## Finding the pressure that gives Ru (hcp) a chosen Fermi velocity

This search uses PBEsol in ABINIT to find the pressure at which Ru (hcp) reaches a Fermi velocity of 6.588 ×10⁵ m/s within 0.010 ×10⁵ m/s. Only a fixed set of settings is available for the runs, namely 0, 2.5, 5, 7.5 and 10 GPa.

To start, we try 0 GPa, which gives 6.561 ×10⁵ m/s.

We started at the edge of the range of settings. That result was too low, which left only the settings on one side as candidates. Of these, 2.5 GPa came next, with a result of 6.619 ×10⁵ m/s. The search ends without a setting that meets the target. The target of 6.588 ×10⁵ m/s lies between the results for 0 GPa and 2.5 GPa, which are neighbouring settings, but neither result is within the tolerance. The closer of the two is 0 GPa, with 6.561 ×10⁵ m/s. A straight line between the two results reaches the target at about 1.2 GPa.